### Selection from crystals that contain lead by minimum direct gap

This search targets a minimum direct gap of 0.41 eV, within 0.07 eV, among 9 crystals that contain lead. Each candidate is calculated separately with PBEsol in VASP.

Previous calculations provide the following values of mean nearest-neighbour distance for the candidates:

| candidate | structure | mean nearest-neighbour distance (Å) |
|---|---|---|
| Pb5Te4Se | I4/mmm | 3.147 |
| CsPbI3 | P4/mbm | 3.305 |
| Li2GePbS4 | I-4 | 2.364 |
| Pb3Te2Se | C2/m | 3.112 |
| Pb2TeS | R3m | 2.881 |
| HfSnPb2O6 | P4/m | 2.177 |
| PbHCl | P4/nmm | 2.603 |
| CdSn2PbS4 | C2/m | 2.757 |
| PbTiO3 | I4/m | 1.916 |

Prior data on crystals that contain lead link a larger mean nearest-neighbour distance with a smaller minimum direct gap in most cases. This relation directs the search.

First, Pb2TeS is calculated, yielding 1.20 eV. This is too high, so a crystal with a larger mean nearest-neighbour distance follows: Pb5Te4Se, with 3.147 Å. It gives 0.39 eV. After two runs, this crystal is identified as the one sought.